Here is the question. Which of these 12 gallium-doped crystals that contain carbon has a change in volume per atom of 0.964 %, within 0.100 %? We calculate the change in volume per atom one candidate at a time, with PBE in VASP.

From earlier calculations, we already know the distance to the site's neighbours of each candidate. Here they are.

```
candidate,crystal structure,defect,mean distance to neighbours (Å)
SiC,P6_3mc,"Ga-doped, cell of 48 atoms",2.008
NaYC2O6,C2,"Ga-doped, cell of 30 atoms",1.805
TaAlSiC,R3m,"Ga-doped, cell of 28 atoms",2.915
Si5Ge3C2,R3m,"Ga-doped, cell of 30 atoms",2.362
TaC,P6_3mc,"Ga-doped, cell of 32 atoms",2.072
TaSi3C4,P3m1,"Ga-doped, cell of 32 atoms",2.033
Si3GeC2,I-4m2,"Ga-doped, cell of 30 atoms",2.090
SnC,wurtzite,"Ga-doped, −0.75% biaxial strain in the (0001) plane, cell of 36 atoms",2.093
Si3GeSnC3,P3m1,"Ga-doped, cell of 32 atoms",1.941
LiC,Immm,"Ga-doped, −1.5% biaxial strain in the (100) plane, cell of 32 atoms",1.822
Si4GeC3,I-42m,"Ga-doped, cell of 32 atoms",2.082
Ti4Al2CN,P-3m1,"Ga-doped, cell of 32 atoms",2.943
```

Among gallium-doped crystals that contain carbon, earlier results link the two properties. A larger distance to the site's neighbours mostly comes with a smaller change in volume per atom. That guides the next choice.

First up is Ga-doped TaSi3C4, which gives 1.254 %.

Too high. We move to Ga-doped SnC, whose distance to the site's neighbours is larger at 2.093 Å. That gives -0.384 %.

The value is below the target. Next comes a crystal with a smaller distance to the site's neighbours: Ga-doped TaC, at 2.072 Å. Its result is -0.345 %.

Here is where the search ends. The results so far, together with the rule we searched by, put the wanted crystal at a distance to the site's neighbours between 2.033 Å and 2.072 Å. None of the untried candidates falls in that window. The closest we got was Ga-doped TaSi3C4, at 1.254 %. That took three runs in total.